**Dependence of the density of AlGa4In3As8 (Pm) on the biaxial strain in the (010) plane and choice of a working point**

Target: a density of 5.222 g/cm³ for AlGa4In3As8 (Pm), within 0.010 g/cm³, reached by adjusting the biaxial strain in the (010) plane. Method: OFR2, in VASP. Within this protocol, a run can be made at each of -1, 0, +1 and +2 %, and at no setting outside this list.

The first run, at -1 %, gives 5.367 g/cm³. Because stretching a crystal usually lowers its density, a result that is too high tells us which side to search next. The protocol takes 0 % and obtains 5.296 g/cm³. A straight line through the last two runs reaches the target at about +1.0 %. The nearest available setting is +1 %, which gives 5.223 g/cm³. The deviation from the target is now within the tolerance. The search therefore ends after three runs.